This section searches for the biaxial strain in the (001) plane that gives LaYAl2O6 (I-42m) an in-plane stress of 5.44 GPa, within 0.70 GPa, using SevenNet-0 in SevenNet. The available settings are -3, -1.5, +1.5 and +3 %. Calculations at any other setting cannot be requested.

The search begins with a run at +3 %, which gives 7.73 GPa. So far the result is too high, and more stretching needs more tensile stress. The search therefore moves to -1.5 %, on the side that corrects this, and obtains -4.77 GPa. From a straight line through the last two points, the target should lie near +2.2 %. The nearest setting we can use is +1.5 %, and it gives 4.13 GPa. No available setting meets the tolerance. The neighbouring settings +1.5 % and +3 % bracket the target of 5.44 GPa, yet both miss it. Of these, +1.5 % comes closest with 4.13 GPa. Interpolating linearly between their results puts the target at about +2.0 %.

All runs described so far are summarized below, listed in the order they were performed.

```
strain (%)  in-plane stress (GPa)
3                            7.73
-1.5                        -4.77
1.5                          4.13
```